At what strain along [1-100] under uniaxial stress does the volume per atom of CuAuSn2 (P-3m1) come to 20.63 Å³, give or take 0.01 Å³? This search answers the question with PET-MAD-S 1.6 calculations run in UPET 0.3.1. Runs are available at -4.5, -3, -1.5 and 0 % and at no other settings.

The search opens with a run at 0 %, which gives 20.71 Å³. The value obtained so far is too high. Since stretching a crystal usually gives it more volume, the next run uses -3 %, which gives 20.55 Å³. From the last two results, a linear estimate places the target at roughly -1.5 %. The run at -1.5 %, the nearest available setting, yields 20.63 Å³. This is within the tolerance, so the search is complete.

Below is a summary of all runs described in this section, in the order in which they were carried out.

| strain (%) | volume per atom (Å³) |
|---|---|
| 0 | 20.71 |
| -3 | 20.55 |
| -1.5 | 20.63 |